**BaYAs (I4/mmm): biaxial strain in the (110) plane required for a given strain normal to the plane**

This search determined the biaxial strain in the (110) plane at which the strain normal to the plane of BaYAs (I4/mmm) equalled -0.75 % within 0.09 %, using PBE in Quantum ESPRESSO. The runs were restricted to the following settings: -2, -1, +1 and +2 %.

The search began at -2 %, where the calculation gave 1.04 %. The result up to this point was too high. Because a crystal that is stretched in a plane usually gets thinner across it, the setting was changed to -1 %. This gave 0.51 %. A straight line through the last two runs reached the target at about +1.4 %. The nearest available setting, +1 %, gave -0.44 %. From the last two runs, a linear estimate placed the target at roughly +1.7 %. The nearest setting available was +2 %, which gave -0.79 %. This was within the tolerance, and the search ended.

The table below gives every run described above, in the order of execution.

<table>
<tr><th>strain (%)</th><th>normal strain (%)</th></tr>
<tr><td>-2</td><td>1.04</td></tr>
<tr><td>-1</td><td>0.51</td></tr>
<tr><td>1</td><td>-0.44</td></tr>
<tr><td>2</td><td>-0.79</td></tr>
</table>